Calculations with EAM in LAMMPS were used to find at which biaxial strain in the (0001) plane the density of Co5CuAg2 (P3m1) came to 9.301 g/cm³, within 0.010 g/cm³. Runs were possible only at -2.25, -1.5, -0.75 and 0 %.

At −1.5 %, the first result was 9.390 g/cm³. The value so far was too high. Since stretching a crystal usually lowers its density, the next run used 0 %, which gave 9.220 g/cm³. From the last two runs, a linear estimate placed the target near −0.71 %. The closest setting that could be used was −0.75 %, where the value was 9.303 g/cm³. This met the target within the tolerance. In all, three runs were made.

Every run mentioned above appears in the table below, in the order it was made.

\begin{tabular}{lr}
\hline
strain (\%) & density (g/cm³) \\
\hline
-1.5 & 9.390 \\
0 & 9.220 \\
-0.75 & 9.303 \\
\hline
\end{tabular}